**Finding a crystal with the wanted formation energy among crystals that contain osmium**

I was looking for one among 12 crystals that contain osmium with a formation energy of -1.595 eV/atom, to within 0.070 eV/atom. Each candidate was calculated in turn in the unnamed plane-wave code using PBE. Earlier calculations had given the volume per atom for every candidate, listed below.

\begin{tabular}{lr}
\hline
candidate & volume per atom (Å³) \\
\hline
LaOs4Sb12 (Im-3) & 24.639 \\
LaOs4Bi12 (Im-3) & 27.955 \\
K2OsMoO6 (P4/mmm) & 12.157 \\
OsSbP (Pmn2\_1) & 18.340 \\
Ca2AgOsO6 (Fm-3m) & 13.921 \\
CaOs4Sb12 (Im-3) & 24.697 \\
Ti8Mn4BeOs3 (Pm-3m) & 13.883 \\
Ca2CuOsO6 (Fm-3m) & 12.108 \\
NiOs3Sb3As5 (Pm) & 19.026 \\
NbOsO4 (Cmmm) & 11.446 \\
LiOsSi2O6 (Fm-3m) & 11.159 \\
Al2Os6C (P4/mmm) & 13.733 \\
\hline
\end{tabular}

I relied on a trend seen in earlier results for crystals that contain osmium: a larger volume per atom mostly came with a higher formation energy.

My first pick was LaOs4Bi12, with a result of 0.165 eV/atom. That was too high, so I took a crystal with a smaller volume per atom next: Ca2AgOsO6, with a volume per atom of 13.921 Å³. It gave -1.406 eV/atom. From a linear estimate based on the last two results, the target corresponded to a volume per atom of roughly 12.233 Å³. The closest remaining candidate was K2OsMoO6, at 12.157 Å³, which gave -1.658 eV/atom. The answer was K2OsMoO6, at -1.658 eV/atom against a target of -1.595 eV/atom, found after three runs.